We seek the biaxial strain in the (001) plane at which CaSiO3 (cubic perovskite) has a band gap of 4.072 eV, to within 0.010 eV. The band gap is calculated with AM05 using Quantum ESPRESSO. Consider only -2.25, -1.5, -0.75 and 0 %, since runs at any other setting are not possible here.

At 0 %, the calculation yields 3.794 eV.
The first value is too low, and it was obtained at an end of the range. Only one direction is left. Setting -1.5 % gives 3.982 eV.
Drawing a straight line through the last two results puts the target near -2.22 %. The closest setting available is -2.25 %. It gives 4.075 eV.
This meets the target: at -2.25 % the value is 4.075 eV. The search took three runs.